Choosing the share of As replaced by P for a set volume per atom in Ga2SbAs (P3m1)

The question is which share of As replaced by P brings the volume per atom of Ga2SbAs (P3m1) to 26.407 Å³ within 0.080 Å³. It is answered by runs with PET-OMat-S in UPET 0.3.1. Results can be obtained at 0, 33.3, 66.7 and 100 % only.

The first run, at 0 %, gives 26.928 Å³. At the extreme setting of the first run, the value is too high. This leaves settings on one side only. The search moves to 66.7 %. It gives 25.860 Å³. A straight line through the last two runs reaches the target near 33 %. The nearest available setting is 33.3 %, which gives 26.384 Å³. This matches the target of 26.407 Å³ within the tolerance. The search stops here.

The following table gives all runs in sequence.

```
share replaced (%)  volume per atom (Å³)
0                                 26.928
66.7                              25.860
33.3                              26.384
```